This part asks at which biaxial strain in the (001) plane the band gap of Ba2LaNbO6 (C2/m) comes to 3.55 eV, with a tolerance of 0.01 eV. To answer this, calculations were run with r2SCAN in the unnamed code. Only a fixed set of settings is available for the runs, namely -3.6, -2.4, -1.2 and 0 %.

At 0 %, the first calculation gives 3.62 eV.

Since the first result was too high and it came from the setting at the very end of the range, the search had to move in the only direction left. This led to -1.2 %, which gave 3.59 eV.

Drawing a straight line through the last two results puts the target at about -2.8 %. The closest available setting is -2.4 %, and there the value is 3.55 eV.

With this value inside the tolerance, the search is finished.

The table below lists all the runs described above, in the order in which they were made.

```
strain (%)  band gap (eV)
0                    3.62
-1.2                 3.59
-2.4                 3.55
```